This section searches 12 films that contain nitrogen for a density of states near the Fermi level of 0.14 states/eV per atom within 0.03 states/eV per atom, calculating one candidate after another with PBEsol in GPAW.

Values of mean nearest-neighbour distance for the candidates, from earlier calculations:

| candidate | crystal structure | film | mean nearest-neighbour distance (Å) |
|---|---|---|---|
| Zr2TiN3(001) | Immm | 4.7 Å | 2.144 |
| NbN(11-20) | WC type | 10.3 Å | 2.149 |
| InN(001) | rock salt | 18.6 Å | 2.311 |
| ScN(110) | rock salt | 7.9 Å | 2.145 |
| Sc2ZrN3(110) | – | 10 Å, Zr at the surface | 2.151 |
| TiMoN(110) | I4_1md | 4.4 Å | 1.953 |
| Ti3MoN2(100) | Imm2 | 6.2 Å | 1.996 |
| Ti2NbN3(001) | I4/mmm | 6.4 Å | 2.076 |
| Cr2CN(0001) | P-3m1 | 8.1 Å | 1.886 |
| Nb2CN(10-10) | P-3m1 | 7.8 Å | 2.141 |
| Sc3Ti2N5(001) | – | 11 Å, Ti at the surface | 2.085 |
| Ta2NbN3(10-10) | P-62m | 4.5 Å | 2.003 |

Rule from earlier results, limited to films that contain nitrogen: a larger mean nearest-neighbour distance mostly goes with a lower density of states near the Fermi level. This rule guides the choice.

The first run, on TiMoN(110), yields 1.03 states/eV per atom. The result exceeds the target. The next candidate has a larger mean nearest-neighbour distance: InN(001) (2.311 Å), giving 0.15 states/eV per atom. This is the crystal sought. The search is complete after two runs.